This search runs through 10 crystals of three elements one by one. It stops at a density of 6.0 g/cm³, within 0.1 g/cm³. All calculations use LDA in VASP.

For every candidate, the mean atomic mass is already known:

```
candidate,mean atomic mass (u)
Ru4SiGe (P4/mmm),84.2
TiMoC (I4_1md),51.9
MgNiSb (half-Heusler),68.3
PbSnS2 (P4/mmm),97.5
B2TeC (I-42d),40.3
LiSi2N3 (Cmc2_1),17.5
Co7Si2Ge2 (P3m1),55.8
LaScN2 (P4/mmm),53.0
ZrPtSi (Pnma),104.8
LaRh2Ge2 (I4/mmm),98.0
```

For crystals of three elements, mean atomic mass and density tend to rise together. Earlier results show a higher mean atomic mass mostly paired with a higher density. This steers the choice.

Candidate one is PbSnS2. Result: 6.7 g/cm³. That is too high. The next candidate has a lower mean atomic mass: Ru4SiGe, at 84.2 u. It gives 9.5 g/cm³. The rule of thumb fails for Ru4SiGe. The result moved away from the target. The mean atomic mass is only a partial guide. To lower the result, a candidate with a lower mean atomic mass was selected, namely B2TeC (40.3 u). It gave 6.0 g/cm³. This is the crystal sought. The search ends after three runs.